**Finding the shear strain between [001] and [110] that sets the maximum zone-centre phonon frequency without LO shift of CoSi2 (fluorite)**

The question is at which shear strain between [001] and [110] the maximum zone-centre phonon frequency without LO shift of CoSi2 (fluorite) reaches 311.0 cm⁻¹, within 0.8 cm⁻¹. Calculations with PET-MAD-S 1.6 in UPET answer it. Runs are available only at 0, +1.5, +3 and +4.5 %.

The first setting is 0 %. It gives 305.1 cm⁻¹.
The starting setting was the most extreme one available. Its value fell short of the target. Settings on the far side do not exist, so the search moved the other way. With +1.5 %, the value is 310.5 cm⁻¹.
This is within the tolerance of the target, so the search stops.